We want to find, among 12 crystals of space group R3m, one with a density of 5.380 g/cm³ (within 0.100 g/cm³). Each candidate is calculated in turn using SevenNet-l3i5 in SevenNet.

For each candidate, the known mean atomic mass is given in the following table.

```json
[
  {"candidate": "TiSi3O8", "mean atomic mass (u)": 21.68},
  {"candidate": "Al4InP5", "mean atomic mass (u)": 37.76},
  {"candidate": "Zn5Te4S", "mean atomic mass (u)": 86.94},
  {"candidate": "Cs2IrI3Cl3", "mean atomic mass (u)": 105.01},
  {"candidate": "BaCeO2F2", "mean atomic mass (u)": 57.91},
  {"candidate": "NiCu2Ag3Bi2", "mean atomic mass (u)": 115.92},
  {"candidate": "YSc2GaN4", "mean atomic mass (u)": 38.07},
  {"candidate": "ZnCdTeSe", "mean atomic mass (u)": 96.09},
  {"candidate": "KNbO3", "mean atomic mass (u)": 36.00},
  {"candidate": "MnGaInO4", "mean atomic mass (u)": 43.35},
  {"candidate": "B2AsN", "mean atomic mass (u)": 27.64},
  {"candidate": "GaBSbN", "mean atomic mass (u)": 54.08}
]
```

Earlier results for crystals of space group R3m suggest that a higher mean atomic mass usually goes with a higher density, and we use that to guide the choice. The first candidate is Zn5Te4S, with a density of 5.209 g/cm³. Since the result is too low, I moved to a crystal with a higher mean atomic mass, namely ZnCdTeSe (96.09 u), which gives 5.374 g/cm³. So this is the one, and the search ends after two runs.